**Setting the mean nearest-neighbour distance of Ti3AlN (Pm-3m) by biaxial strain in the (111) plane**

Using VASP at the r2SCAN level, we searched for the biaxial strain in the (111) plane giving Ti3AlN (Pm-3m) a mean nearest-neighbour distance of 2.2323 Å, within 0.0010 Å. Only -3, -1.5, 0, +1.5 and +3 % can be used as settings for the runs.

The run at 0 % comes out at 2.2288 Å. Stretching a crystal usually moves its atoms apart, as is well established. With the value too low, the search moves to +3 % and obtains 2.2407 Å. A straight line through the last two runs reaches the target at about +0.9 %. The nearest available setting is +1.5 %, which gives 2.2319 Å. That is within the tolerance of the target, so the search stops here.